The question was which biaxial strain in the (0001) plane gave NaCoO2 (R-3m) a band gap of 1.68 eV, within 0.01 eV. It was answered with calculations using r2SCAN in VASP. The workflow allowed runs at -2, -1, 0, +1 and +2 % and at no other settings.

Starting at 0 %, the calculated value was 1.72 eV. Being too high, the first result alone did not indicate which way to move. A second run at −1 % gave 1.77 eV. A linear estimate from the last two runs put the target at about +0.8 %, so the next run was made at the nearest available setting, +1 %. It gave 1.67 eV. This met the tolerance, and no further runs were needed. In total, three runs were made.

For reference, the runs described above are listed below in the order in which they were made.

| strain (%) | band gap (eV) |
|---|---|
| 0 | 1.72 |
| −1 | 1.77 |
| 1 | 1.67 |